The search concerned ZrNbN2 (P4/mmm): at which share of Nb replaced by Ti would its lattice parameter c be 4.417 Å, within 0.003 Å? It was carried out with PBEsol in the unnamed code. No settings other than 0, 33.3, 66.7 and 100 % could be used for the runs.

The value obtained in the first run, at 0 %, was 4.465 Å.

The first run used the extreme setting at one end of the available range, and its value was already too high. Only settings on one side of it could therefore bring the value down, and the next run used 33.3 %, which gave 4.442 Å.

A straight line through the last two runs reached the target at about 69 %. The nearest available setting was 66.7 %, which gave 4.419 Å.

With this value inside the tolerance, the search was complete after three runs.